This page records a search for the pressure at which the mean nearest-neighbour distance of LiZnAs (half-Heusler) comes to 2.3828 Å, with a tolerance of 0.0070 Å. All runs use PET-MAD-S 1.6+D3(BJ) in UPET. We can run calculations at 0, 4, 8, 12 and 16 GPa and at no other settings.

At 8 GPa, the first value obtained is 2.4452 Å. As pressure usually brings the atoms closer together, and the result so far is too high, 16 GPa is tried next. It yields 2.3867 Å. That is close enough to the target of 2.3828 Å, and the search stops after two runs.